On the biaxial strain in the (100) plane required for a given mean nearest-neighbour distance of Si3GeO8 (C2/m)

Calculations with PBEsol, performed in VASP, are used to determine the biaxial strain in the (100) plane at which Si3GeO8 (C2/m) attains a mean nearest-neighbour distance of 1.787 Å, to within 0.002 Å. The set of settings at which calculations were possible is limited to -1.5, -0.75, 0, +0.75 and +1.5 %.

Calculated at 0 %, the value is 1.780 Å. The value obtained so far is too low. Since stretching a crystal usually moves its atoms apart, the next run uses +0.75 %, which gives 1.787 Å. With this result inside the tolerance, the search is complete after two runs.